The aim was to find the strain along [0001] under uniaxial stress at which the band gap of AlGaCu2O4 (P-3m1) reached 1.37 eV, within 0.01 eV. Calculations with PBEsol in VASP were used to answer this. Calculations could be carried out only at -1, 0, +1 and +2 %.

A first calculation was made at +1 %. The result was 1.29 eV. The result was too low. With only one point, the direction was unknown, so -1 % was tried next, and it gave 1.43 eV.

From the last two runs, a linear estimate placed the target near -0.1 %. The nearest available setting, 0 %, gave 1.37 eV. This value was accepted as within the tolerance, which ended the search.